For GeTe (R3m), we need the share of Ge replaced by Pb at which its mean nearest-neighbour distance comes to 3.27 Å within 0.02 Å. We find it with r2SCAN runs in VASP. Any run has to use one of 0, 25, 50, 75 and 100 %.

We start at 50 % and obtain 2.89 Å. The value is below the target. With only one point, the direction is unclear, so we try 25 % and get 2.85 Å. Turning back to the other side, a run at 100 % returns 3.27 Å. Since this falls within the tolerance, no further run is needed.